## Finding the share of Zn replaced by Mg that gives LiZnAs (half-Heusler) a chosen Grüneisen parameter

At which share of Zn replaced by Mg does the Grüneisen parameter of LiZnAs (half-Heusler) come to 1.27, within 0.01? I used PBEsol calculations in VASP 6.6.1 to find out. Calculations are possible at 0, 25, 50, 75 and 100 % only, and at no other setting.

My first run was at 100 %, and the result is 1.18. My first run used a setting at one end of the range, and its value came out too low. That leaves only the settings on one side, so I ran 75 % next. It gives 1.23.

The linear estimate from the last two runs is about 55 %. I used 50 %, the nearest setting available, and it gives 1.27. With this result the search is finished, after three runs in total.